## Matching a required minimum direct gap within crystals of space group Pmma

I ask which of 11 crystals of space group Pmma has a minimum direct gap of 1.23 eV, within 0.10 eV, and calculate the minimum direct gap for one candidate at a time with PBE in CP2K.

The table below gives the known mean atomic mass of all candidates.

```
candidate  mean atomic mass (u)
TiSnO4                       38
KLaZr2O6                     46
LaTiNO2                      47
LuYAl2O6                     41
CaPbO2                       70
LaHfNO2                      73
TiSiO4                       23
LuScAl2O6                    37
LaLuAl2O6                    46
NbAlO4                       31
LaZrNO2                      55
```

For crystals of space group Pmma, earlier results show that a smaller minimum direct gap mostly comes with a higher mean atomic mass. This guides my choice among the candidates.

1. A first calculation, for TiSnO4, gives a minimum direct gap of 2.57 eV.
2. To bring the value down I take LaZrNO2, whose mean atomic mass of 55 u is higher. It yields 1.25 eV.

This crystal meets the target of 1.23 eV, so the search ends here.